The aim here is to find the pressure at which the effective hole mass of ZrHf2TiO8 (Cm) reaches 2.72 mₑ, within 0.02 mₑ. This is done with calculations using r2SCAN in VASP. Calculations can only be carried out at the following settings: 0, 2, 4 and 8 GPa.

Starting at 2 GPa, the calculated value is 2.80 mₑ.

The value is above the target. Since a single run does not show the direction, a second run at 8 GPa is needed, and it gives 2.53 mₑ.

Drawing a straight line through the last two results puts the target at about 3.8 GPa. The closest available setting is 4 GPa, and there the value is 2.71 mₑ.

The result is within the tolerance, so the search is complete after three runs.